For Si3Ge3Sn2 (P3m1), the aim was to find the pressure at which the density reaches 4.60 g/cm³, to within 0.02 g/cm³. The calculations were made with GFN1-xTB in tblite. The calculations can only be carried out at 0, 2, 4 and 8 GPa, so the answer is limited to these settings.

The starting point was 0 GPa, where the result was 4.46 g/cm³. With the result too low, I relied on the fact that pressure raises the density. That points towards 4 GPa, which gave 4.70 g/cm³. A linear estimate based on the last two runs gives about 2.3 GPa, so I took the nearest available setting, 2 GPa. It gave 4.59 g/cm³. As this is within the tolerance, no further runs were needed. The search took three runs in total.

The runs described above are listed below in the order in which they were made.

| pressure (GPa) | density (g/cm³) |
|---|---|
| 0 | 4.46 |
| 4 | 4.70 |
| 2 | 4.59 |